**Finding the pressure at which NaS (P-62m) attains a chosen maximum zone-centre phonon frequency without LO shift**

The aim here is to find at which pressure the maximum zone-centre phonon frequency without LO shift of NaS (P-62m) comes to 473 cm⁻¹, within 1 cm⁻¹. I answer this with PET-OMAD-S calculations in UPET. Calculations can be carried out only at the following settings: 0, 0.5, 1 and 2 GPa.

The first run, at 0 GPa, gave 463 cm⁻¹. My first run, at an end of the range of settings, fell short of the target. With every remaining setting on one side of it, I continued with 1 GPa and obtained 468 cm⁻¹. A linear estimate from the last two runs places the target near 2.00 GPa. I therefore ran at 2 GPa, the closest setting available, and obtained 473 cm⁻¹. The result agrees with the target within the tolerance, and the search was complete after three runs.